Search over uniaxial strain along z for a target energy above the undeformed crystal in Cs2AgBiBr6 (Fm-3m)

The aim is to determine the uniaxial strain along z for which Cs2AgBiBr6 (Fm-3m) attains an energy above the undeformed crystal of 2.7 meV/atom, within a tolerance of 0.2 meV/atom. The calculations are carried out in the unnamed code with PBEsol. Calculations are available only at the following settings: -3, -2.25, -1.5 and -0.75 %.

The first run, at -0.75 %, gives 0.3 meV/atom. So far the result is too low. It is known that the energy rises as the crystal is deformed further. The search therefore moves to -1.5 %, which yields 1.2 meV/atom. The direction of the last step was correct, but its size was too small. Continuing in the same direction, the run at -2.25 % gives 2.8 meV/atom. With this result inside the tolerance, the search is complete after three runs.